The target is a minimum direct gap of 4.432 eV, with a tolerance of 0.100 eV, among 11 crystals of four elements. Each candidate is calculated in turn with r2SCAN in the unnamed plane-wave code. From earlier calculations, the candidates have the following values of the formation energy.

\begin{tabular}{lr}
\hline
candidate & formation energy (eV/atom) \\
\hline
Zn2GeSnAs4 (I-4) & -0.243 \\
HfZnCu2Se4 (I-42m) & -0.746 \\
Ga2In4As3P3 (P3m1) & -0.383 \\
LaSc2S4Br (P4/mmm) & -2.156 \\
Na2La2Zr3O10 (I4/mmm) & -3.317 \\
TaNb2VO10 (Amm2) & -2.731 \\
TaPb2BiO6 (I4/m) & -1.853 \\
KLuZr2O6 (Pmm2) & -3.374 \\
Na4Zn4AsP3 (P-43m) & -0.366 \\
Al3In2As3P2 (R3m) & -0.525 \\
Zr2SnPbO6 (Pmm2) & -2.658 \\
\hline
\end{tabular}

Earlier results for crystals of four elements show that those with a higher formation energy mostly have a smaller minimum direct gap. This guides the choice of candidates.

The search begins with TaPb2BiO6, which gives 2.205 eV.

The result falls short of the target. Moving to a lower formation energy, the next candidate is KLuZr2O6 (-3.374 eV/atom), which gives 4.502 eV.

The search ends here, since this crystal meets the target of 4.432 eV.